This search looks for the biaxial strain in the (0001) plane that brings the strain normal to the plane of MgZn3O4 (P3m1) to 2.5 %, with a tolerance of 0.3 %, using PBEsol calculations run in VASP 6.6.1. Only the settings -2.4, -1.2, +1.2 and +2.4 % were available for the runs.

Starting at +1.2 %, we obtain -1.3 %.

With the value too low, the choice of the next setting follows from the fact that a crystal that is stretched in a plane usually gets thinner across it. Accordingly, -2.4 % is tried next, and it yields 2.4 %.

This lies within the tolerance, which completes the search.